A target ionisation energy among films that contain sodium

We want to find, among 8 films that contain sodium, a crystal whose ionisation energy is 4.78 eV, allowing 0.10 eV. The ionisation energy is calculated for one candidate after another with PBE in Quantum ESPRESSO. From earlier calculations we already know the band gap of every candidate. They are collected here.

| candidate | crystal structure | film | band gap (eV) |
|---|---|---|---|
| Na2ClF(110) | P4/mmm | 10.6 Å | 5.006 |
| Na4ZrCO6(100) | C2 | 4.7 Å | 2.422 |
| NaLiCl2O8(010) | Amm2 | 10.2 Å | 5.424 |
| Na3Li3Sb2(11-20) | P3m1 | 7.6 Å | 0.664 |
| NaYO2(11-20) | R-3m | 5.1 Å | 1.884 |
| Na2MnCl4(010) | Pbam | 12.0 Å | 2.167 |
| NaBiF4(11-20) | R-3m | 4.1 Å | 4.379 |
| Na3PSe4(100) | P-42_1c | 14.7 Å | 1.366 |

For films that contain sodium, earlier results suggest that where the band gap is larger, the ionisation energy is mostly higher as well. That points us toward the next candidate.

The search begins with NaLiCl2O8(010), whose ionisation energy turns out to be 7.62 eV.

Too high. The next candidate, NaYO2(11-20), has a smaller band gap of 1.884 eV and gives 3.84 eV.

Treating the last two results as lying on a straight line, we expect the target near a band gap of 2.764 eV. We take Na4ZrCO6(100), whose band gap of 2.422 eV is closest, and get 4.13 eV.

The result falls short of the target. Next comes NaBiF4(11-20), with a larger band gap of 4.379 eV, and it gives 6.87 eV.

The search closes here without finding the crystal. From what we have computed, and from the rule that steered us, its band gap ought to lie between 2.422 eV and 4.379 eV. There is, however, no remaining candidate in that range. Of everything tried, Na4ZrCO6(100) came closest, with 4.13 eV.